I search 11 crystals that contain rubidium for a minimum direct gap of 2.3 eV, allowing 0.1 eV. One candidate at a time, I compute the minimum direct gap with HSE06 in VASP. I took the crystal structures from earlier relaxations with PBE. For every candidate the mean atomic mass is known beforehand:

```
candidate   structure  mean atomic mass (u)
RbLiTe2      P6_3/mmc                    87
RbKCd2F6        Fm-3m                    46
CsRbCl8            Pc                    50
Rb2PtS2          Immm                    86
Rb4PdPtF12       R-3m                    48
Rb5CuSe3        P-62m                    81
Rb2PdC2         P-3m1                    60
Rb3As5O9         P31m                    46
RbKAu2        Heusler                   130
RbSrIBr2       P4/mmm                    92
Rb2SnBr6        Fm-3m                    85
```

Among crystals that contain rubidium, a higher mean atomic mass has mostly gone with a smaller minimum direct gap in earlier results, and this guides my choice.

1. For Rb4PdPtF12, my first candidate, I obtain 3.6 eV.
2. To bring the value down I need a higher mean atomic mass, so I calculate Rb5CuSe3 (81 u) and find 1.4 eV.
3. I draw a straight line through the last two results. It meets the target at a mean atomic mass near 68 u, so I take Rb2PdC2, with 60 u, and get 2.4 eV.

This crystal meets the requirement, and the search ends.